This search addresses the biaxial strain in the (001) plane at which ScAl3 (Cu3Au type) attains a density of 2.95 g/cm³ (tolerance 0.01 g/cm³), using GPAW at the PBE level. Only the settings -1.5, -0.75, 0, +0.75 and +1.5 % were accessible to the calculations.

At 0 %, a value of 3.02 g/cm³ is obtained. +0.75 % was tried next, because the value so far was too high and stretching a crystal usually lowers its density. It gave 2.99 g/cm³. Linear estimation based on the last two runs gives a setting of about +1.75 %. The run at +1.5 %, the closest available, results in 2.95 g/cm³. The tolerance is therefore satisfied, and the search was completed after three runs.